We look for the crystal among 10 crystals that contain zinc whose minimum optical phonon frequency is 54 cm⁻¹, within 4 cm⁻¹, and calculate the minimum optical phonon frequency of one candidate at a time with MACE-MPA-0+D3(BJ) in MACE 0.3.16. The known mean atomic mass of the candidates is collected in the following table.

```
candidate    structure  mean atomic mass (u)
MgZnAl4O8        F-43m                  23.3
ZnO           wurtzite                  40.7
ZnSn3O4           Amm2                  60.7
ScZnInO4           R3m                  41.3
ZnSnO2            P4mm                  54.0
MgZnI2Br2         Pmm2                  83.9
Zn3Cd5S8            Cm                  63.4
Zn4Si3GeAs8        P-4                  63.6
MgZnCdO3            Cm                  41.7
Zn3Cd2HgTe6       P3m1                 115.6
```

The search draws on a trend among crystals that contain zinc: in earlier results, those with a higher mean atomic mass mostly show a lower minimum optical phonon frequency.

The first candidate is ScZnInO4, and its minimum optical phonon frequency is 77 cm⁻¹.

Since the value is too high, the search moves to ZnSn3O4, whose mean atomic mass is higher at 60.7 u. Its result is 55 cm⁻¹.

The search therefore ends with this crystal, after two runs.